Among 14 crystals that contain selenium, one with a formation energy of -0.375 eV/atom (tolerance 0.030 eV/atom) is sought. Each candidate is calculated separately, PBE+rVV10L in VASP 6.6.1.

Already available for all candidates is the mean atomic mass:

```
candidate    structure  mean atomic mass (u)
TiWTe2Se2         P3m1                107.47
MoSeS            P-3m1                 68.99
HfTiSe4           Imma                 90.37
WSeS             P-3m1                 98.29
TiSn2Se6         P-3m1                 84.35
WMoTe2Se2         P3m1                115.49
Nb2Te3Se          P3m1                107.93
SnTeSe           P-3m1                108.43
Sc2Ge2Se5        P-3m1                 70.00
Mo2SeS3           P3m1                 61.18
GeBi2Te2Se2        R3m                129.10
Mo2Te3Se          P3m1                108.95
NbMoTe2Se2       P-6m2                100.33
WTeSe            P-3m1                130.14
```

For crystals that contain selenium, earlier results link mean atomic mass and formation energy: where the mean atomic mass is higher, the formation energy is mostly higher as well. This sets the order of the search.

Run 1, TiWTe2Se2: -0.528 eV/atom. Below target. Next is WMoTe2Se2, with a higher mean atomic mass of 115.49 u: -0.361 eV/atom. This crystal meets the target within the tolerance. The search stops here.